**Setting the density of states near the Fermi level of NbIrSi (Pnma) through the thickness of a film with (001) faces**

Search over thickness of a film with (001) faces for NbIrSi (Pnma), target density of states near the Fermi level 0.637 states/eV per atom within 0.010 states/eV per atom, using r2SCAN in VASP 6.6.1. Only 3.6, 7.3, 10.9 and 14.5 Å are available as settings.

First run at 14.5 Å: 0.572 states/eV per atom. Too low at the first run, which used the outermost setting. The next run therefore uses 10.9 Å and gives 0.631 states/eV per atom. This is within tolerance, and the search ends after two runs.